I sought the pressure at which the Fermi velocity of MgCoO2 (R-3m) comes to 1.49 ×10⁵ m/s with a tolerance of 0.01 ×10⁵ m/s, running PBEsol calculations in VASP 6.6.1 at several settings. Calculations are available only at the following settings: 0, 2, 4, 6 and 8 GPa.

A first calculation at 0 GPa yields 1.38 ×10⁵ m/s.

I began at one end of the range of settings, and the result there was too low. All remaining candidates lie on the opposite side, so the second run uses 2 GPa. It gives 1.41 ×10⁵ m/s.

The straight line through the previous two results meets the target near 7.3 GPa. I chose 8 GPa as the closest setting and obtained 1.49 ×10⁵ m/s.

This meets the target of 1.49 ×10⁵ m/s within the tolerance, which concludes the search.